Biaxial strain in the (001) plane as a means of adjusting the mean nearest-neighbour distance of SiGeSn2 (P-4m2)

We sought the biaxial strain in the (001) plane at which the mean nearest-neighbour distance of SiGeSn2 (P-4m2) reaches 2.627 Å, within 0.001 Å, using GFN1-xTB calculations in tblite. Runs can be performed at 0, +1.2, +2.4 and +3.6 %, and at no other setting.

The first run, at 0 %, gave 2.620 Å. So far the result is too low. It is known that stretching a crystal usually moves its atoms apart. The search therefore moves to +1.2 %. There the value is 2.627 Å. This lies within the tolerance of the target value. No further runs are needed.